This entry seeks, among 13 films with (111) faces, one with a work function of 4.179 eV, within 0.040 eV. The work function is calculated for one candidate at a time with PBEsol in GPAW. The table lists the mean nearest-neighbour distance for each candidate, known from earlier calculations.

```
candidate,crystal structure,film,mean nearest-neighbour distance (Å)
Ge(111),Pm-3m,9.2 Å,2.608
Co2Ru3(111),–,"11 Å, Co at the surface",2.542
Ni(111),fcc,6.0 Å,2.429
Cu(111),fcc,6.2 Å,2.506
Mo(111),–,"8 Å, Mo at the surface",2.560
Al6InAg(111),–,"9 Å, In at the surface",2.835
LiScIr6(111),–,"9 Å, Li at the surface",2.656
Co3Mo(111),Cu3Au type,6.1 Å,2.469
ScIn3(111),Cu3Au type,10.3 Å,3.061
LiGa3(111),Cu3Au type,7.0 Å,2.839
Al3Co(111),Cu3Au type,13.0 Å,2.566
Fe2Mo7(111),–,"8 Å, Fe at the surface",2.503
Ag(111),–,"9 Å, Ag at the surface",2.848
```

Among films with (111) faces, a larger mean nearest-neighbour distance has mostly gone with a smaller work function in earlier results, and the search uses this to choose. Al3Co(111) comes first. Its work function is 4.335 eV. With the result too high, LiScIr6(111) is chosen for its larger mean nearest-neighbour distance of 2.656 Å. It returns 4.840 eV. Contrary to the rule of thumb, LiScIr6(111) lands further from the target. Other factors besides mean nearest-neighbour distance play a part. Since the result exceeds the target, Ag(111) follows, its mean nearest-neighbour distance being larger at 2.848 Å. The result is 4.666 eV. Too high a value calls for a larger mean nearest-neighbour distance. The candidate ScIn3(111), with 3.061 Å, is calculated next and gives 4.157 eV. This crystal matches the target of 4.179 eV and is the one that was looked for. The search ends after four runs.